The question here is which share of As replaced by Sb brings the volume per atom of GaAlAs2 (P-4m2) to 28.512 Å³, within 0.300 Å³. We answer it with PBE calculations in the unnamed plane-wave code. The possible settings are 0, 25, 50, 75 and 100 %. Runs at other values are not an option.

To begin with, a run at 50 % gives 26.657 Å³.
Since the result falls short and one run says nothing about the direction, we try 25 %, which gives 25.115 Å³.
The last two runs, joined by a straight line, reach the target at roughly 80 %. So the next run is at 75 %, the nearest setting available, giving 28.334 Å³.
That is within the tolerance, so the search ends here after three runs.